The mean nearest-neighbour distance of BaHfAl2O6 (P4/mmm) is to be brought to 1.971 Å, within 0.001 Å, by choosing the pressure. Each run is an r2SCAN calculation in VASP 6.6.1. Only 0, 2.5, 5 and 7.5 GPa may be used as settings for the runs.

Starting at 2.5 GPa, the calculation gives 1.984 Å. The current result is too high. Given that pressure usually brings the atoms closer together, 5 GPa is the sensible next choice, and it yields 1.977 Å. Linearly, the target would lie at about 7.1 GPa. The closest setting available is 7.5 GPa. It gives 1.971 Å. This is within the tolerance of the target, so the search ends here.

Below is a summary of every run, listed in the order in which it was done.

| pressure (GPa) | mean nearest-neighbour distance (Å) |
|---|---|
| 2.5 | 1.984 |
| 5 | 1.977 |
| 7.5 | 1.971 |